The question is which number of layers gives BN (P-6m2) a band gap of 4.297 eV, to within 0.020 eV. I answered it with LDA (VWN) calculations in FLEUR. The structures were relaxed with rev-vdW-DF2 beforehand. Runs are only available at 1, 2, 3 and 5 layers.

First run at 5 layers, result 4.186 eV.

2 layers comes next, because the first run sat at the limit of the settings and fell short, leaving only one side. It gives 4.300 eV. Close enough to 4.297 eV, so that ends the search after two runs.